Which of 10 crystals that contain iridium has a formation energy of -0.961 eV/atom, within 0.050 eV/atom? The formation energy is calculated with PBE in VASP, one candidate at a time.

For each candidate, the mean nearest-neighbour distance from earlier calculations is:

```
candidate      structure  mean nearest-neighbour distance (Å)
Al3RhIr2           P-3m1                                 2.60
AgIr              P4/nmm                                 2.71
Co5Ag6Ir            P3m1                                 2.62
PdIrRe6            P-6m2                                 2.70
Al8Ni2Cu4IrRu       Immm                                 2.55
Al9Ir2            P2_1/c                                 2.54
ScNbIr6B           F-43m                                 2.25
LiAlIr4O8          F-43m                                 1.97
CdIrO3              Cmcm                                 2.09
Ca2Ir2S5O           Amm2                                 2.35
```

For crystals that contain iridium, earlier results link a larger mean nearest-neighbour distance to a higher formation energy in most cases. The choice follows this rule.

1. The first candidate is PdIrRe6, with a formation energy of -0.145 eV/atom.
2. Too high. Next is a crystal with a smaller mean nearest-neighbour distance: ScNbIr6B, at 2.25 Å. It gives -0.677 eV/atom.
3. The last two results, joined by a straight line, suggest a mean nearest-neighbour distance of about 2.01 Å. The nearest candidate still available is LiAlIr4O8 at 1.97 Å. It gives -0.935 eV/atom.

This is within the tolerance, and the search stops at this crystal after three runs.